The biaxial strain in the (0001) plane required for a target mean nearest-neighbour distance in Ta2Nb2CN3 (P-6m2)

A series of PBE calculations with GPAW 26.7.0 was used to identify the biaxial strain in the (0001) plane at which the mean nearest-neighbour distance of Ta2Nb2CN3 (P-6m2) comes to 2.2124 Å, within 0.0003 Å. Calculations are available only at the following settings: -0.8, 0, +0.8 and +1.6 %.

The first setting, −0.8 %, gives a value of 2.2050 Å. Because stretching a crystal usually moves its atoms apart, a value that is too low indicates on which side the target lies. The next run was therefore made at 0 % and yielded 2.2085 Å. The straight line through the last two points meets the target at roughly +0.89 %. We therefore ran +0.8 %, the nearest available setting, and obtained 2.2125 Å. This lies within the tolerance of the target value, and the search therefore stops here.

The complete set of runs is given in the following table, ordered as they were performed.

```
strain (%),mean nearest-neighbour distance (Å)
-0.8,2.2050
0,2.2085
0.8,2.2125
```